The question here is the biaxial strain in the (110) plane at which the volume per atom of GaN (zinc blende) comes to 11.55 Å³, within 0.03 Å³. It is answered by calculations with PBEsol in VASP 6.6.1. Calculations can be done at -1.2, 0, +1.2 and +2.4 % and at no other setting.

The search begins at +2.4 %, with a result of 11.77 Å³. It is known that stretching a crystal usually gives it more volume. With the current value too high, the search continues at 0 %, which yields 11.36 Å³. A straight line through the two latest results crosses the target near +1.1 %. The closest available setting is +1.2 %, and it yields 11.56 Å³. With this value the target of 11.55 Å³ is met, and no further run is needed.